# Finding the right pressure for the lattice parameter c of TaNbP2 (P-6m2)

In this part we want to find the pressure at which the lattice parameter c of TaNbP2 (P-6m2) reaches 6.565 Å, within 0.004 Å. To answer this we ran calculations with r2SCAN in the unnamed plane-wave code. Only the settings 0, 4, 8 and 16 GPa were possible for the runs.

We started at 0 GPa and got 6.642 Å. Since pressure usually shortens the lattice parameters and our value was too high, it made sense to try 8 GPa next. That run gave 6.601 Å.

A straight line through the last two runs reaches the target at about 15.0 GPa. The nearest setting we can use is 16 GPa, and it gives 6.567 Å. This meets the target of 6.565 Å within the tolerance, which ends the search.